## Selecting among crystals that contain iron by band gap on the k-point mesh

Which of 10 crystals that contain iron reaches a band gap on the k-point mesh of 2.70 eV, within 0.10 eV? Candidates are calculated one after another with PBE+U in VASP 6.6.1. Gaps under 0.1 eV are given as zero. The formation energy of each candidate is known from earlier calculations and is listed below.

```
candidate	structure	formation energy (eV/atom)
Rb4CaFe3F12	R-3m	-3.015
Na4Fe3O6	C2/m	-1.592
LiFeAg2F6	P2_1/c	-2.202
FeCu2F6	P4_2/mnm	-2.077
Fe2Ag2B2O7	Cc	-1.752
Mg4Fe6MoO16	Fmm2	-2.093
FeCu2F5	C2/c	-1.948
Eu3FeC3	P6_3/m	0.193
TiCdFe2O6	R3	-2.160
Rb2FeSi2O6	C222_1	-2.674
```

For crystals that contain iron, earlier results link a higher formation energy to a smaller band gap on the k-point mesh in most cases. This trend guides which candidate comes next.

The first candidate is Rb4CaFe3F12, with a band gap on the k-point mesh of 3.45 eV.

To bring the value down, Rb2FeSi2O6 (formation energy -2.674 eV/atom, so higher) is tried: 2.66 eV.

The target is met within the tolerance, and this crystal ends the search.